**Screening films that contain sulfur by ionisation energy**

Among 13 films that contain sulfur, we look for one with an ionisation energy of 7.84 eV, to within 0.10 eV. Each candidate is calculated in turn, with HSE06@PBE in GPAW. The crystal structures had been relaxed beforehand, using PBE.

For reference, these are the band gaps of the candidates from earlier calculations.

```
candidate       crystal structure                   film  band gap (eV)
AgPS3(110)                   C2/m                  5.7 Å            2.7
LiAlS2(11-20)                 R3m                  5.7 Å            3.1
Zr3S2O4(100)                    –  7 Å, S at the surface            2.6
Pb3TeSeS(010)                Imm2                  6.3 Å            1.7
GaInS3(010)                    Cm                  5.7 Å            2.3
PbS(001)                rock salt                 18.1 Å            1.6
Zn4CdSe4S(100)               Imm2                  6.1 Å            2.7
NaS(11-20)               P6_3/mmc                  4.5 Å            2.8
Cd4Se3S(010)                   Cm                  4.3 Å            3.0
Pb2TeS(110)                P4/mmm                  9.5 Å            0.6
Bi2SO2(101)                I4/mmm                 11.1 Å            2.5
BaAg2S2(11-20)              P-3m1                  6.6 Å            2.1
Si2SO3(001)                     –  7 Å, S at the surface            4.1
```

Earlier results for films that contain sulfur show that those with a larger band gap mostly have a higher ionisation energy. We use this to guide the choice.

Our first calculation, for Pb3TeSeS(010), gives 4.78 eV. Too low, so we move to a larger band gap and try Si2SO3(001) (4.1 eV), which gives 7.90 eV. This crystal meets the target, and we stop after two runs.